Problem: which of 13 crystals of three elements has an elastic constant C12 of 109.26 GPa, within 5.00 GPa? We calculate the elastic constant C12 one candidate at a time, with N12 in VASP.

For each candidate, the volume per atom is known from earlier work. We list them here.

| candidate | volume per atom (Å³) |
|---|---|
| BeCu3S4 (P-43m) | 16.139 |
| AlAuTe2 (I-42d) | 29.501 |
| LuAuO2 (P6_3/mmc) | 15.530 |
| MgTiO3 (R3c) | 9.981 |
| LiGaSe2 (I-42d) | 23.078 |
| BaGeO3 (cubic perovskite) | 11.848 |
| MgHgTe2 (I-42d) | 34.151 |
| MgSiO3 (R3c) | 8.176 |
| BaTiO3 (cubic perovskite) | 12.466 |
| Sb2SeO2 (I4/mmm) | 16.356 |
| BaSiO3 (cubic perovskite) | 10.617 |
| BaTiO3 (R3m) | 12.761 |
| MgHgS2 (R-3m) | 23.619 |

We can use a trend found in earlier results for crystals of three elements. In these crystals, the elastic constant C12 is mostly lower where the volume per atom is larger. That guides our choice. A first calculation for MgHgS2 yields an elastic constant C12 of 23.95 GPa. This is too low. So we choose a crystal with a smaller volume per atom: MgTiO3, with 9.981 Å³. It gives 128.47 GPa. From the last two points, a straight line predicts a volume per atom of roughly 12.488 Å³. The nearest remaining crystal is BaTiO3 (cubic perovskite), with 12.466 Å³. It yields 111.85 GPa. That is close enough to 109.26 GPa. This crystal is our answer.